For HfN (rock salt), we search for the biaxial strain in the (001) plane that brings the density to 13.152 g/cm³. A result within 0.030 g/cm³ counts as a match. The method is SevenNet-0, and the program is SevenNet. The runs are limited to 0, +1, +2 and +3 %.

The first run is at 0 %. It gives 13.688 g/cm³. The result was too high, so the setting had to change. From physics, stretching a crystal usually lowers its density. This points to +2 %, which gave 13.341 g/cm³. The last two runs give a linear estimate of about +3.1 %. The nearest available setting is +3 %. It gives 13.166 g/cm³. This is within the tolerance of the target, so the search ends.